Using SevenNet-0 in SevenNet, I searched for the share of Na replaced by Li at which Na5ReO6 (C2/m) has a formation energy of -1.98 eV/atom, to within 0.01 eV/atom. The available runs cover 0, 40, 80 and 100 % and nothing in between.

The run at 80 % comes out at -1.92 eV/atom. That is too high, and one run does not tell me which way to go, so I try 40 % next. It gives -1.82 eV/atom. Wrong direction. At 100 %, on the other side, the result is -1.98 eV/atom. This result meets the target within the tolerance, and three runs were enough.